Target band gap for GeSn5N8 (Pm): search over share of Sn replaced by Hf

For GeSn5N8 (Pm), the share of Sn replaced by Hf is varied until the band gap comes to 2.179 eV within 0.050 eV. Runs use the unnamed code with HSE06. Structure relaxation was done separately, with PBE. Each run must use one of the following settings: 0, 20, 60, 80 and 100 %.

Starting at 20 %, the result is 1.549 eV. This is too low, and one run does not show which way to go, so a second run is made at 80 %. It gives 2.298 eV. The target is bracketed by 20 % and 80 %. A run at 60 %, in between, gives 2.172 eV. This is within the tolerance, so the search ends. Interpolated setting for exactly 2.179 eV: about 61.1 %.